The question here is which of 11 crystals of three elements has an elastic constant C13 of 25 GPa, within 4 GPa. The elastic constant C13 is calculated with PET-MAD-S 1.6 in UPET, one candidate at a time. The mean nearest-neighbour distance of each candidate is known from earlier calculations and is listed below.

```json
[
  {"candidate": "Hf2TaC3 (P-3m1)", "mean nearest-neighbour distance (Å)": 2.2723},
  {"candidate": "Zr2RuSi (P6_3/mmc)", "mean nearest-neighbour distance (Å)": 2.7131},
  {"candidate": "Al5RhW2 (P4/mmm)", "mean nearest-neighbour distance (Å)": 2.6942},
  {"candidate": "CaPb2P2 (P-3m1)", "mean nearest-neighbour distance (Å)": 2.8063},
  {"candidate": "NbSiC (P4/nmm)", "mean nearest-neighbour distance (Å)": 1.9361},
  {"candidate": "GaInSb2 (P-4m2)", "mean nearest-neighbour distance (Å)": 2.7168},
  {"candidate": "CsNaF2 (P4/mmm)", "mean nearest-neighbour distance (Å)": 2.7936},
  {"candidate": "ZrNbC2 (P4/mmm)", "mean nearest-neighbour distance (Å)": 2.2911},
  {"candidate": "Ni2SO (P4/mmm)", "mean nearest-neighbour distance (Å)": 2.1858},
  {"candidate": "Mg5Te4S (I4/mmm)", "mean nearest-neighbour distance (Å)": 2.7708},
  {"candidate": "SiGeSn2 (R3m)", "mean nearest-neighbour distance (Å)": 2.5957}
]
```

Earlier results for crystals of three elements show that those with a larger mean nearest-neighbour distance mostly have a lower elastic constant C13. This guides the choice of the next candidate.

First we calculate ZrNbC2, which gives 96 GPa. Since the result exceeds the target, the next choice is GaInSb2, whose mean nearest-neighbour distance of 2.7168 Å is larger. It yields 34 GPa. A straight line through the last two results puts the target at a mean nearest-neighbour distance of about 2.7786 Å. Of the remaining candidates, Mg5Te4S comes nearest (2.7708 Å), and it gives 27 GPa. This crystal meets the target of 25 GPa, and the search stops after three runs.